**Tuning the lattice parameter a of Ag3Au3Sb2 (R3m) through the pressure**

Which pressure gives Ag3Au3Sb2 (R3m) a lattice parameter a of 4.77 Å? A result within 0.01 Å counts as a hit. Runs are made with PET-OMat-S in UPET. Settings in between cannot be run. The allowed settings are 0, 4, 8 and 16 GPa.

We begin with 0 GPa. This gives 4.84 Å. The last result was too high. The next step follows from the fact that pressure usually shortens the lattice parameters. We therefore try 8 GPa. The run gives 4.72 Å.

A straight line through the last two runs reaches the target at about 4.7 GPa. The nearest available setting is 4 GPa. It gives 4.77 Å. The tolerance is met. The search took three runs in total.